The biaxial strain in the (001) plane giving AlGa2In2Sb5 (Imm2) a mean nearest-neighbour distance of 2.714 Å (within 0.003 Å) is sought. Each run uses SevenNet-l3i5 in SevenNet. Runs are available only at -3, -1.5, 0, +1.5 and +3 %.

Run 1, at −3 %: 2.701 Å.

Value so far is too low. Since stretching a crystal usually moves its atoms apart, the next setting is −1.5 %, which gives 2.713 Å. That meets the tolerance. No further runs needed.